Which of 9 crystals of space group P2_1/m has a density of 4.556 g/cm³, to within 0.200 g/cm³? To answer this, candidates are calculated one after another with MACE-MPA-0 in MACE. Known values of the mean atomic mass are listed for each candidate in the table below.

| candidate | mean atomic mass (u) |
|---|---|
| BaHfAl2O6 | 46.6 |
| TiVSi2 | 38.7 |
| Ti3CN2 | 30.6 |
| ZnAl2Ni | 44.5 |
| NiCuAgSn | 87.2 |
| Hf2GeN4 | 69.4 |
| Pd3Ir | 127.9 |
| YHO2 | 30.5 |
| ZrHfPdP | 101.8 |

Since earlier results for crystals of space group P2_1/m show a higher density mostly where the mean atomic mass is higher, the candidates are chosen with this in view.

1. The first calculation, for NiCuAgSn, gives 9.338 g/cm³.
2. The value is above the target. A lower mean atomic mass is therefore sought, and TiVSi2 (38.7 u) is calculated next, giving 4.654 g/cm³.

Accordingly, this is the crystal sought, and the search is concluded.